The aim here is to find the strain along [001] under uniaxial stress for which ScTaO4 (P2/c) has a density of 6.76 g/cm³, within 0.01 g/cm³, using r2SCAN calculations in VASP 6.6.1. Runs are limited to -1.5, 0, +1.5 and +3 %, and no intermediate settings are available.

Starting at +1.5 %, we obtain 6.80 g/cm³.

So far the value is too high. It is known that stretching a crystal usually lowers its density. The search therefore moves to +3 %, which gives 6.76 g/cm³. The target value is thus reached within the tolerance, and the search ends at this point.